# Screening crystals with the wurtzite structure by minimum direct gap

Among 10 crystals with the wurtzite structure, one with a minimum direct gap of 1.79 eV, within 0.20 eV, was sought. Candidates were calculated one after another with PBE in the unnamed code. Each candidate's mean atomic mass was available in advance and is tabulated here.

| candidate | mean atomic mass (u) |
|---|---|
| BN | 12.4 |
| BeS | 20.5 |
| GaN | 41.9 |
| SiC | 20.0 |
| AlAs | 51.0 |
| BeO | 12.5 |
| AlN | 20.5 |
| GeSe | 75.8 |
| ZnS | 48.7 |
| CdSe | 95.7 |

Among crystals with the wurtzite structure, a higher mean atomic mass had mostly gone with a smaller minimum direct gap in earlier results. The search used this as a guide, within crystals with the wurtzite structure only.

The first calculation, for SiC, returned 3.95 eV.

Too high. A higher mean atomic mass was sought, and GaN, at 41.9 u, gave 1.71 eV.

This crystal met the target, so the search stopped here.